## Which of the lead-doped crystals reaches the wanted substitution energy?

Among 13 lead-doped crystals, we look for a substitution energy of 1.296 eV within 0.200 eV, running r2SCAN calculations in the unnamed plane-wave code for one candidate at a time. Earlier calculations provide the distance to the site's neighbours of each candidate, listed below.

```
candidate   crystal structure                      defect  mean distance to neighbours (Å)
BaIn2O4                P2_1/m  Pb-doped, cell of 28 atoms                            2.346
SnSe                rock salt  Pb-doped, cell of 32 atoms                            3.046
Ti3In                P6_3/mmc  Pb-doped, cell of 24 atoms                            2.967
CuInS2                  P-4m2  Pb-doped, cell of 32 atoms                            2.717
AlGa5N6                  P3m1  Pb-doped, cell of 48 atoms                            2.205
Li2MgBi                P4/mmm  Pb-doped, cell of 32 atoms                            3.089
SrHfO3                 I4/mcm  Pb-doped, cell of 40 atoms                            2.786
La2Sb                  I4/mmm  Pb-doped, cell of 30 atoms                            3.432
TaAlCo2               Heusler  Pb-doped, cell of 32 atoms                            2.660
Cu2ZnSnS4                 I-4  Pb-doped, cell of 32 atoms                            2.753
Co3PdSi3Ge                 R3  Pb-doped, cell of 32 atoms                            2.766
Ga2TeS2                I4_1md  Pb-doped, cell of 30 atoms                            2.799
TaNO                     C2/m  Pb-doped, cell of 48 atoms                            2.266
```

For lead-doped crystals, earlier results show that the substitution energy mostly falls as the distance to the site's neighbours rises, with a larger distance to the site's neighbours giving a lower substitution energy. This steers the search.

1. For Pb-doped AlGa5N6, the first candidate, we get 4.928 eV.
2. To bring the value down, we take Pb-doped CuInS2, a crystal with a larger distance to the site's neighbours of 2.717 Å. The result is 1.468 eV.

This crystal meets the criterion, and the search closes.